# Which of the films that contain antimony has the wanted electron affinity?

Which of 13 films that contain antimony has an electron affinity of 3.905 eV, within 0.030 eV? We calculate the electron affinity with rSCAN in VASP, one candidate at a time. All calculations start from structures previously relaxed with PBEsol. Earlier calculations provide the band gap of all candidates, listed here.

<table>
<tr><th>candidate</th><th>crystal structure</th><th>film</th><th>band gap (eV)</th></tr>
<tr><td>Ga3Sb2As(100)</td><td>I-4m2</td><td>4.2 Å</td><td>0.97</td></tr>
<tr><td>AlIn2SbAs2(010)</td><td>Imm2</td><td>8.6 Å</td><td>0.93</td></tr>
<tr><td>Sb3N5(001)</td><td>Cmcm</td><td>15.6 Å</td><td>0.42</td></tr>
<tr><td>Al3SbAs2(100)</td><td>Imm2</td><td>8.3 Å</td><td>1.28</td></tr>
<tr><td>Al2SbP(11-20)</td><td>R3m</td><td>10.3 Å</td><td>0.60</td></tr>
<tr><td>AlGaSbAs(11-20)</td><td>P3m1</td><td>8.4 Å</td><td>1.40</td></tr>
<tr><td>BiSb(11-20)</td><td>R3m</td><td>13.3 Å</td><td>0.32</td></tr>
<tr><td>Sb4Te3Se3(010)</td><td>C2/m</td><td>4.2 Å</td><td>1.61</td></tr>
<tr><td>GaAlSb2(11-20)</td><td>R3m</td><td>13.0 Å</td><td>0.77</td></tr>
<tr><td>BiSbSe3(010)</td><td>Cc</td><td>14.9 Å</td><td>0.86</td></tr>
<tr><td>B2SbAs(11-20)</td><td>R3m</td><td>7.1 Å</td><td>0.52</td></tr>
<tr><td>GeSnSb2Te3Se2(010)</td><td>Cm</td><td>11.8 Å</td><td>0.69</td></tr>
<tr><td>AlGaSbP(11-20)</td><td>R3m</td><td>8.2 Å</td><td>1.10</td></tr>
</table>

For films that contain antimony, earlier results suggest that the electron affinity is mostly smaller where the band gap is larger. We use this as a guide.

Starting with BiSb(11-20), we obtain 4.297 eV.

Since the result is above the target, the next candidate should have a larger band gap. We choose Al2SbP(11-20) (0.60 eV), which gives 4.615 eV.

Al2SbP(11-20) does not follow the rule of thumb, since its result lies further from the target. So the band gap is not all that counts, and the search continues. Because the last result is too high, the next choice is AlGaSbP(11-20), a crystal with a larger band gap (1.10 eV). It gives 4.187 eV.

We next take AlGaSbAs(11-20), whose band gap of 1.40 eV is closest to the linear estimate of 1.43 eV from the last two results. It gives 3.925 eV.

So AlGaSbAs(11-20) is the crystal we were looking for, with a result of 3.925 eV.